I want the biaxial strain in the (0001) plane at which the band gap of BN (R3m) reaches 3.989 eV, within 0.008 eV. I calculate it with rev-vdW-DF2 in VASP. The available settings are -1, 0, +1 and +2 %, and nothing in between.

I begin with -1 % and get 4.104 eV.

I started at one end of the available settings and the value was too high. Every remaining setting lies on one side. With +1 % the value is 3.993 eV.

That meets the target of 3.989 eV, and I end the search.